We look for a crystal with an effective hole mass of 2.31 mₑ, within 0.20 mₑ, among 13 crystals of space group C2/m, calculating one candidate after another with PBE in GPAW. Before any of these values were calculated, the structures were relaxed using PBEsol.

Earlier calculations already give the band gap of each candidate, as the table below shows.

| candidate | band gap (eV) |
|---|---|
| Pb2OF5 | 0.913 |
| Lu2AlGaO6 | 3.572 |
| Mn3Se2S | 0.588 |
| Bi3Se4Br | 0.979 |
| Al2O3 | 4.679 |
| Li3AlGa2O6 | 4.562 |
| Sc2Al3GaN6 | 1.720 |
| Nb2O5 | 2.175 |
| ScAl3Ga2N6 | 2.924 |
| Al4GeO8 | 3.968 |
| MgGeO3 | 2.939 |
| Al3Cu2AgO6 | 1.757 |
| YSc2Al3N6 | 0.727 |

Among crystals of space group C2/m, a larger band gap has usually gone hand in hand with a larger effective hole mass. That pattern steers the search.

1. The search opens with Al4GeO8, and the result is 4.81 mₑ.
2. That is too high, so the next candidate should have a smaller band gap: Sc2Al3GaN6, with 1.720 eV. It gives 0.52 mₑ.
3. Joining the last two results with a straight line gives a band gap of about 2.658 eV for the target, and among the remaining crystals ScAl3Ga2N6 (2.924 eV) lies nearest. Its result is 0.54 mₑ.
4. The last result is too low. Going to a larger band gap means Lu2AlGaO6, with 3.572 eV, and its result is 2.19 mₑ.

At 2.19 mₑ, Lu2AlGaO6 is close enough to 2.31 mₑ, so the search ends after four runs.